## A search through crystals of three elements for a wanted minimum direct gap

This part of the report searches 11 crystals of three elements for one with a minimum direct gap of 3.31 eV, within 0.10 eV, and the minimum direct gap of each candidate is calculated in turn with TASK in GPAW. The crystal structures used here had already been relaxed with r2SCAN before these calculations were carried out.

Each candidate is listed below together with its mean atomic mass, which was known in advance.

<table>
<tr><th>candidate</th><th>mean atomic mass (u)</th></tr>
<tr><td>Ge2SeS (R-3m)</td><td>64</td></tr>
<tr><td>HfPdSn (half-Heusler)</td><td>135</td></tr>
<tr><td>BaTiO3 (P4mm)</td><td>47</td></tr>
<tr><td>GaInO3 (R3c)</td><td>47</td></tr>
<tr><td>ZrTeO (half-Heusler)</td><td>78</td></tr>
<tr><td>InAgSe2 (I-42d)</td><td>95</td></tr>
<tr><td>Mg2SeS (P-4m2)</td><td>40</td></tr>
<tr><td>LiZnP (half-Heusler)</td><td>34</td></tr>
<tr><td>In2BN3 (P6_3mc)</td><td>47</td></tr>
<tr><td>Ga4AsP3 (P-43m)</td><td>56</td></tr>
<tr><td>SnSiO4 (P2_1/c)</td><td>35</td></tr>
</table>

The choice of candidates was guided by earlier results for crystals of three elements, which show that those with a higher mean atomic mass mostly have a smaller minimum direct gap. Starting with ZrTeO, the minimum direct gap comes out as 1.61 eV. This is too low, so the next candidate should have a lower mean atomic mass: Mg2SeS, with a mean atomic mass of 40 u, which gives 5.00 eV. The last two results give a straight line that reaches the target at a mean atomic mass of roughly 59 u, and Ga4AsP3, whose mean atomic mass of 56 u is nearest among those left, gives 2.18 eV. Because the last result is too low, GaInO3 was taken next, as its mean atomic mass of 47 u is lower, and the calculation gives 3.34 eV. This meets the target of 3.31 eV within the tolerance, so the search ends with this crystal after four runs.